The task is to find, among 11 crystals that contain hydrogen, one with a band gap of 6.284 eV, give or take 0.200 eV. Candidates are calculated one by one with PBE+D3(BJ) in VASP.

The table below gives the mean atomic mass, already known, for each of the candidates.

| candidate | mean atomic mass (u) |
|---|---|
| Li3AgAuH5 (Imm2) | 33.1 |
| La2HSe2I (Pmm2) | 93.9 |
| AlHO2 (Pnma) | 15.0 |
| Li3AuH4O4 (Cm) | 23.8 |
| Y2HSe2I (Pmm2) | 77.3 |
| InH3O3 (P2_1/c) | 23.7 |
| H2O (Cmc2_1) | 6.0 |
| CaYH2N (P-6m2) | 29.0 |
| Au5HBr4 (I4/mmm) | 130.5 |
| Li2H2SeO5 (P2_1) | 17.5 |
| H6CNF (R3m) | 5.7 |

For crystals that contain hydrogen, past results indicate that the mean atomic mass and the band gap tend to move in opposite directions. A higher mean atomic mass therefore points to a smaller band gap, which informs the next choice.

First up is InH3O3: its band gap comes out at 3.012 eV.

To bring the value up, the next choice has a lower mean atomic mass: H6CNF, at 5.7 u, giving 6.174 eV.

This is the crystal being sought, so the search ends here.